# Finding the thickness of a film with (110) faces that gives GaCuSe2 (I-42d) the wanted minimum direct gap

At which thickness of a film with (110) faces does the minimum direct gap of GaCuSe2 (I-42d) come to 1.02 eV, within 0.01 eV? Calculations with PBE in GPAW answer this. For this exercise, the available settings are limited to 6, 8, 10 and 12 Å.

At 10 Å, the first run gives 0.91 eV. Next, to find out which way to move from a value that is too low, we run at 12 Å: 0.79 eV.

The last step went the wrong way, so the next run is at 8 Å, on the other side. It gives 1.00 eV. Right direction, but not far enough yet. A run at 6 Å gives 1.02 eV. This result lies within the tolerance, and the search ends here.